Goal: among 11 films that contain tin, a crystal with a work function of 4.637 eV (within 0.040 eV). Each candidate was run singly with PBEsol in VASP 6.6.1. The mean nearest-neighbour distance of each candidate was already known from earlier calculations:

| candidate | crystal structure | film | mean nearest-neighbour distance (Å) |
|---|---|---|---|
| Sr2SnSbP2(100) | – | 9 Å, Sb at the surface | 2.6374 |
| NaSn2(100) | Fmmm | 4.7 Å | 3.0597 |
| Sn2Sb2Te4Se(010) | Cm | 9.1 Å | 2.8615 |
| InSn(100) | C2/m | 10.8 Å | 3.2265 |
| Ru2SnSeS2(010) | Pc | 12.0 Å | 2.3388 |
| SnPb2TeSe2(010) | Immm | 19.6 Å | 2.9682 |
| AgAuPdSn(100) | Pmn2_1 | 7.0 Å | 2.8251 |
| SnSb(100) | I-4m2 | 6.0 Å | 3.0542 |
| Hf2NiPtSn2(11-20) | R3m | 6.6 Å | 2.5907 |
| Fe3Sn(110) | Fm-3m | 4.2 Å | 2.4543 |
| In3Au2Sn(11-20) | R3m | 9.3 Å | 2.8124 |

Guide for the choice: in earlier results for films that contain tin, those with a larger mean nearest-neighbour distance mostly had a smaller work function. First candidate: Hf2NiPtSn2(11-20). Its work function came out as 4.460 eV. The last result was below the target. Next was Fe3Sn(110), chosen for its smaller mean nearest-neighbour distance of 2.4543 Å, and it gave 4.638 eV. That matched the target of 4.637 eV within the tolerance, and the search among crystals stopped here.